Among 12 crystals that contain indium, we searched for one with a volume per atom of 23.5 Å³ to within 0.4 Å³. Each candidate was calculated in turn with HSEsol as implemented in the unnamed code.

The candidates and their known mean atomic mass are listed below.

| candidate | mean atomic mass (u) |
|---|---|
| InBi (P4/nmm) | 161.90 |
| InAuSn (half-Heusler) | 143.50 |
| LiInSn (half-Heusler) | 80.16 |
| YInO3 (R3c) | 50.34 |
| InAgO2 (R-3m) | 63.67 |
| InNiSn (half-Heusler) | 97.41 |
| In5Au6Bi (R32) | 163.74 |
| InAu2Bi (P-6m2) | 179.44 |
| In2Ni6C (Fm-3m) | 65.98 |
| YIn3O6 (R3) | 52.94 |
| In5As2PN2 (R3m) | 78.29 |
| V2In (I4/mmm) | 72.23 |

Among crystals that contain indium, a higher mean atomic mass mostly goes with a larger volume per atom, according to earlier results. We use this to guide the search.

YIn3O6 was calculated first and gave a volume per atom of 12.8 Å³. The last result fell short of the target. We therefore moved to a higher mean atomic mass and calculated InAuSn (143.50 u), obtaining 23.6 Å³. It is therefore the crystal that was looked for. The search required two runs.